# Finding the biaxial strain in the (001) plane at which Co (fcc) reaches a target density

For Co (fcc), the biaxial strain in the (001) plane is sought at which the density equals 8.57 g/cm³ to within 0.02 g/cm³. The runs use EAM in LAMMPS. Calculations can be done at -2.4, -1.2, 0, +1.2 and +2.4 % and at no other setting.

The first value, obtained at −2.4 %, is 8.85 g/cm³.

It is known that stretching a crystal usually lowers its density. With the current value too high, the search continues at −1.2 %, which yields 8.74 g/cm³.

By a linear estimate from the last two runs, the target lies at about +0.7 %. The next run is at +1.2 %, the nearest available setting, and gives 8.57 g/cm³.

The result lies close enough to 8.57 g/cm³, so the search stops after three runs.